I wanted to find the pressure at which InAlN2 (Pmn2_1) has a lattice parameter a of 3.290 Å (tolerance 0.002 Å), so I ran MACE 0.3.16 with MACE-MPA-0 at several settings. I can't choose the setting freely. The runs can be done at 0, 1.5, 3, 4.5 and 6 GPa and at no other values.

I began with 0 GPa, which gave 3.302 Å. The last result was too high, and since pressure usually shortens the lattice parameters, 3 GPa was the sensible next setting. That run gave 3.276 Å. A straight line through the last two runs reaches the target at about 1.4 GPa. The nearest setting I could use was 1.5 GPa, and it gave 3.289 Å. That falls within the tolerance, so I did not need further runs. It took three runs in all.

For reference, this table lists every run from above in the order it was made.

\begin{tabular}{lr}
\hline
pressure (GPa) & a (Å) \\
\hline
0 & 3.302 \\
3 & 3.276 \\
1.5 & 3.289 \\
\hline
\end{tabular}